A crystal with a formation energy of −0.831 eV/atom, within 0.060 eV/atom, was sought among 12 crystals of three elements. The formation energy was calculated for one candidate after another with r2SCAN in GPAW 26.7.0.

The mean atomic mass is already known for every candidate and is listed below:

```
candidate,structure,mean atomic mass (u)
TiNbN2,R-3m,42.2
CdSeO4,Pmn2_1,42.6
ZrSiO4,P321,30.6
Ta2WC3,P-3m1,97.0
Nb2BC,R-3m,52.2
Cu3Sn4O12,Im-3,45.1
K3NbSe4,R3c,65.8
In4SbAs3,Cm,100.7
Cs3NaH4,Pmmm,53.2
AgAuTe4,P2/c,135.9
TiV3W8,P-4m2,139.3
TaWN2,P-3m1,98.2
```

In the search, use was made of earlier results for crystals of three elements, which show that a higher formation energy is mostly found together with a higher mean atomic mass.

1. For AgAuTe4, the first candidate, the formation energy came out as −0.093 eV/atom.
2. Too high a result was obtained, and the next candidate, In4SbAs3, was picked for its lower mean atomic mass of 100.7 u. Its result is −0.347 eV/atom.
3. The last two results, joined by a straight line, reach the target at a mean atomic mass of about 33.6 u. The candidate nearest to this, ZrSiO4 (30.6 u), gave −3.114 eV/atom.
4. A straight line through the last two results puts the target at a mean atomic mass of about 88.4 u. Of the candidates left, Ta2WC3 comes nearest (97.0 u), and it gave −0.408 eV/atom.
5. To bring the result down, K3NbSe4 was taken next, as its mean atomic mass of 65.8 u is lower. It gave −1.327 eV/atom.

Based on the runs so far and the rule that guided them, a mean atomic mass between 65.8 u and 97.0 u would be required. None of the remaining candidates lies in that interval, so the search has been ended. Ta2WC3 came closest, at −0.408 eV/atom.